**Finding the biaxial strain in the (10-10) plane that gives Ti3Al2Mo3C4 (P3m1) the density I want**

The question is at which biaxial strain in the (10-10) plane the density of Ti3Al2Mo3C4 (P3m1) reaches 5.983 g/cm³, within 0.020 g/cm³, and PET-OMat-S calculations in UPET are used to find it. The choice is restricted to -2, -1, 0, +1 and +2 %, since those are the only settings at which runs can be made.

A first calculation at 0 % comes out at 5.898 g/cm³. At this point the result is too low. We know that stretching a crystal usually lowers its density, so the search moves to −1 %, and that run gives 5.976 g/cm³. This is close enough to the target of 5.983 g/cm³, and the search ends after two runs.